### Screening crystals of space group Pmmm by mean nearest-neighbour distance

We searched 10 crystals of space group Pmmm for a mean nearest-neighbour distance of 2.6192 Å within 0.0200 Å, running HISS in the unnamed code on one candidate at a time. Below is the mean atomic mass of each candidate, which was known before the search.

```
candidate,mean atomic mass (u)
CoCuAuSn,110
CoCuAgSn,87
Pb2TeS,144
Pb6Te3SeS2,147
NiAuPd4Sn2,115
NiAgPd4Sn2,104
Pb2TeSe,155
Co2Cu2AgAuSn2,98
NiCuPd4Sn2,98
CoNiPd4Sn2,98
```

We relied on a trend seen earlier for crystals of space group Pmmm, where those with a higher mean atomic mass mostly also had a larger mean nearest-neighbour distance.

1. First, Pb2TeSe was calculated and gave 3.1162 Å.
2. Since the result was too high, we chose Co2Cu2AgAuSn2, with a lower mean atomic mass of 98 u. It gave 2.6226 Å.

With this result the crystal was identified, and the search was complete.